Goal: a band gap of 0.606 eV ± 0.020 eV for Cd4SiGeO8 (P2/m), by varying the biaxial strain in the (010) plane. Calculations: PBEsol, Quantum ESPRESSO 7.5. Runs can be made at 0, +0.8, +1.6 and +2.4 % only.

The run at +0.8 % comes out at 0.705 eV.

Too high, but which way to go is not yet known. At +1.6 %: 0.593 eV.

This is within the tolerance of the target, so the search ends.